The question was at which biaxial strain in the (0001) plane the in-plane stress of MgZn (P6_3/mmc) reaches 0.8 GPa, to within 0.1 GPa. I've tried to answer it with CHGNet 0.3.0 calculations in the chgnet package. The set-up only allows runs at -2, -1, +1 and +2 %, so I can't check any intermediate values.

At −1 %, the starting point, the result was −0.6 GPa. So far the value had come out too low. As more stretching needs more tensile stress, the sensible next step was +2 %, and that run gave 0.8 GPa. That falls within the tolerance, so no further runs were needed.